Strain along [010] under uniaxial stress as a control on the uniaxial stress of VInSe4 (P2_1/c)

Using MACE-MPA-0 in MACE, we look for the strain along [010] under uniaxial stress that brings the uniaxial stress of VInSe4 (P2_1/c) to 0.750 GPa, allowing a tolerance of 0.080 GPa. It should be kept in mind that the calculations were restricted to -1, -0.5, +0.5 and +1 %.

At -1 %, the initial run returns -0.839 GPa. The current value is too low, and the physics offers a clear guide here: more stretching needs more tensile stress. Following this, the search turns to -0.5 %, where the value is -0.423 GPa.

The last two runs, joined by a straight line, point to roughly +0.91 %. At +1 %, the closest setting available, the value is 0.757 GPa. That result is close enough to the target, so no further runs are needed. In total the search took three runs.

Taken together, the runs described above are shown in the table that follows, in the order they were completed.

| strain (%) | uniaxial stress (GPa) |
|---|---|
| -1 | -0.839 |
| -0.5 | -0.423 |
| 1 | 0.757 |